Which of 14 crystals of four elements reaches a formation energy of −2.36 eV/atom within 0.10 eV/atom? I address this with LDA calculations in SIESTA, one candidate after another. The table gives the mean nearest-neighbour distance of every candidate, as obtained in earlier calculations.

\begin{tabular}{lr}
\hline
candidate & mean nearest-neighbour distance (Å) \\
\hline
Mo2Sn2Se7S (P3m1) & 2.6234 \\
In4Ag6AuPd (Cm) & 2.8382 \\
Ba2BiAsO6 (Fm-3m) & 2.1252 \\
ZnInSbTe (R3m) & 2.6633 \\
Li4Fe3NiO8 (R-3m) & 1.9391 \\
ZnCd3Pt3Sn (Pmm2) & 2.7711 \\
BaNaTi2O6 (P4/mmm) & 2.1030 \\
AlIn3AsP3 (Pmmm) & 2.6264 \\
Ti2SnPb3O9 (Cmmm) & 2.0860 \\
NbVCr2O8 (Pmmm) & 1.9061 \\
K4Mg4SbAs3 (I4mm) & 2.9492 \\
Cd4Te2SeS (P3m1) & 2.6372 \\
Rb2NbBiO6 (Fm-3m) & 2.1752 \\
Cd4Sn2Te3Se3 (P3m1) & 2.7062 \\
\hline
\end{tabular}

Earlier results for crystals of four elements show that those with a larger mean nearest-neighbour distance mostly have a higher formation energy. I use this trend to guide the choice of the next candidate.

Cd4Te2SeS is calculated first and gives −0.42 eV/atom.

With the result above the target, I move to Ti2SnPb3O9, whose mean nearest-neighbour distance of 2.0860 Å is smaller. The calculation gives −2.36 eV/atom.

This crystal is the one sought, as its value is close enough to −2.36 eV/atom to meet the tolerance.